Search among crystals that contain gallium for a given band gap

Among 10 crystals that contain gallium, one with a band gap of 1.1 eV, within 0.1 eV, was sought by calculating candidates in sequence with Quantum ESPRESSO and rVV10. I took the structures from an earlier relaxation with PBE.

The following table gives the known mean atomic mass for every candidate.

```
candidate   structure  mean atomic mass (u)
AlGaSbP          Pmm2                    62
YAlGa2N4           Pm                    39
GaBSbP           Pmm2                    58
GaAl3N4          Pmm2                    26
GaCuS2          I-42d                    49
Ga2PN            P3m1                    46
GaIn3Se3S3         P1                    75
GaIn3N4          Pmm2                    59
Ga3AsN2          P3m1                    52
YAl2GaO6          R32                    31
```

Among crystals that contain gallium, a higher mean atomic mass has mostly gone with a smaller band gap in earlier results. This guided the choice of candidates.

1. I began with GaIn3N4, which gave 0.0 eV.
2. To bring the value up, I chose Ga2PN, whose mean atomic mass is lower at 46 u. Its result was 0.0 eV.
3. With the result too low, a lower mean atomic mass was called for, and YAl2GaO6 (31 u) came next, giving 2.6 eV.
4. From the last two results, a linear estimate pointed to a mean atomic mass of about 40 u. Among the remaining candidates, YAlGa2N4 was closest, with 39 u, and its result was 1.1 eV.

With this result inside the tolerance, this crystal is the one sought, found after four runs.